Which of 12 crystals of space group Pm-3m comes to a maximum zone-centre phonon frequency without LO shift of 297.16 cm⁻¹, within 40.00 cm⁻¹? Calculations with PBEsol in VASP, made one candidate at a time, answer this. For each candidate, the volume per atom was already available from earlier calculations. These values are as follows.

| candidate | volume per atom (Å³) |
|---|---|
| LaGa6 | 28.06 |
| Zn3SbN | 15.18 |
| TiCr3N4 | 8.74 |
| Ca3PN | 20.37 |
| YB6 | 9.68 |
| Sr3NiO4 | 15.25 |
| LaAl6 | 31.24 |
| LaB6 | 10.07 |
| La3InN | 25.97 |
| HfCo3C | 10.83 |
| CoRu3Si8 | 14.24 |
| YAl3N4 | 10.30 |

Earlier results show a tendency among crystals of space group Pm-3m: a larger volume per atom mostly goes with a lower maximum zone-centre phonon frequency without LO shift. This served as a guide for the choice.

I began with CoRu3Si8, which gave 367.75 cm⁻¹.

With the result too high, a larger volume per atom was called for, and Sr3NiO4 (15.25 Å³) came next, giving 348.72 cm⁻¹.

To bring the value down, I chose Ca3PN, whose volume per atom is larger at 20.37 Å³. Its result was 386.50 cm⁻¹.

Contrary to the rule, Ca3PN took the value further from the target, which shows that the volume per atom alone does not decide. As the result was above the target, the next candidate needed a larger volume per atom. La3InN, with 25.97 Å³, gave 313.18 cm⁻¹.

Its value matches the target of 297.16 cm⁻¹ within the tolerance, so this is the crystal I was looking for.